# Biaxial strain in the (001) plane as a control parameter for the density of TiO2 (P2_1/c)

This section determines the biaxial strain in the (001) plane at which the density of TiO2 (P2_1/c) equals 4.71 g/cm³ to within 0.01 g/cm³, using PBEsol calculations in VASP 6.6.1. Only the settings -1.6, -0.8, 0, +0.8 and +1.6 % are accessible to the calculations.

At 0 %, the first calculation yields 4.62 g/cm³. The current value is too low. It is known that stretching a crystal usually lowers its density. The search therefore moves to -1.6 %, which yields 4.71 g/cm³. This value meets the target of 4.71 g/cm³ within the tolerance, and no further run is needed.